The question here is at which biaxial strain in the (100) plane the density of Sc2Ge2O7 (C2/m) reaches 4.14 g/cm³, within 0.01 g/cm³. Calculations with MACE-MPA-0 in MACE are used to answer it. The available settings are limited to -3, -1.5, 0, +1.5 and +3 %, and no runs are possible between or beyond them.

We start at −3 %, which gives 4.20 g/cm³.

So far the result is too high. It is known that stretching a crystal usually lowers its density, and this points to 0 % as the next setting. That run gives 4.08 g/cm³.

Drawing a straight line through the last two results gives about −1.5 % for the target. The closest setting that can be run is −1.5 %. It gives 4.14 g/cm³.

The value falls within the tolerance of the target, which completes the search in three runs.